The volume per atom is to be 16.89 Å³, within 0.40 Å³, for one of 12 crystals that contain sulfur. Candidates are calculated singly with PBEsol, using GPAW 26.7.0.

The table gives the known mean atomic mass of each candidate.

| candidate | mean atomic mass (u) |
|---|---|
| SnSeS (R3m) | 77 |
| Ba2ZrTiS6 (P-3m1) | 61 |
| Cd4TeSe2S (P-42m) | 96 |
| NbCrS4 (Cmmm) | 46 |
| Al2GaInS6 (R3) | 43 |
| CdCuS2 (C2/m) | 60 |
| PdSnS2 (Imma) | 72 |
| Ge2SeS (Pmm2) | 64 |
| Cd3SeS2 (I-4m2) | 80 |
| VS2 (rutile) | 38 |
| MgSO (R3m) | 24 |
| Ge3Te2S (Cm) | 84 |

For crystals that contain sulfur, earlier results show the volume per atom is mostly larger where the mean atomic mass is higher. That points the way.

Starting with Ge3Te2S, the calculated volume per atom is 23.73 Å³. The value is too high. Moving to a lower mean atomic mass, NbCrS4 (46 u) gives 18.31 Å³. The linear estimate for the mean atomic mass is about 36 u. The nearest candidate left is VS2 (38 u), giving 16.81 Å³. We have found the crystal matching 16.89 Å³, after three runs.